We want the density of states near the Fermi level of Co3Ni5 (P2/m) at 0.777 states/eV per atom, within 0.020 states/eV per atom, and need the share of Ni replaced by Cu that gets us there. Method: r2SCAN, program: VASP. Before these calculations, all structures had been relaxed with PBEsol. The available settings are limited to 0, 20, 60, 80 and 100 %, and the answer must be sought among these.

First run at 20 %: 0.924 states/eV per atom. That is too high, and one run doesn't show which way to go, so we tried 0 % next. It gives 0.941 states/eV per atom. Wrong way. A run at 80 %, on the opposite side, gives 0.686 states/eV per atom. Going by a linear estimate, about 51 %. The nearest setting is 60 %, giving 0.784 states/eV per atom. Close enough to 0.777 states/eV per atom, so we're done.